In search of the right biaxial strain in the (001) plane: the minimum direct gap of Zn10TeSe8S (Cm)

Using PBEsol in VASP, I looked for the biaxial strain in the (001) plane at which the minimum direct gap of Zn10TeSe8S (Cm) equals 0.822 eV to within 0.004 eV. Only the following settings could be computed: -3, -2, -1 and 0 %.

At -1 %, the result is 0.889 eV. The result is too high, and I do not yet know which way to turn. At -2 %, I get 0.861 eV. By a straight line through the last two points, the target should lie around -3.4 %. At -3 %, the nearest setting, the result is 0.820 eV. That is close enough to the target of 0.822 eV, so the search ends after three runs.